### Target band gap in films that contain magnesium

Goal: a band gap of 1.5 eV, within 0.1 eV, among 9 films that contain magnesium. Method PBE, program VASP, one crystal per run. Mean nearest-neighbour distance for each candidate, from earlier calculations:

```
candidate         crystal structure                     film  mean nearest-neighbour distance (Å)
Mg3Ru2(001)                  P4_132                    7.0 Å                               2.6260
Mg7Zn2O9(110)                     –  14 Å, Zn at the surface                               2.0895
Mg3ZnO4(010)                   C2/m                    6.0 Å                               2.0051
MgZn2SeS2(11-20)               P3m1                    5.9 Å                               2.3490
MgSnP2(110)                   I-42d                    4.2 Å                               2.4460
Mg5ZnO6(10-10)                 P31m                    9.9 Å                               1.9495
MgHgS2(11-20)                   R3m                    8.3 Å                               2.4418
BaSr2CaMg4(010)                   –   8 Å, Ca at the surface                               3.2761
MgZr2TiBi2(100)                Immm                    8.3 Å                               2.9774
```

Previous results for films that contain magnesium: larger mean nearest-neighbour distance, mostly smaller band gap. Used to order the candidates.

Start with MgHgS2(11-20): 1.7 eV. Above target, so larger mean nearest-neighbour distance next: MgSnP2(110), mean nearest-neighbour distance 2.4460 Å, gives 1.5 eV. This is the crystal sought. Search closed.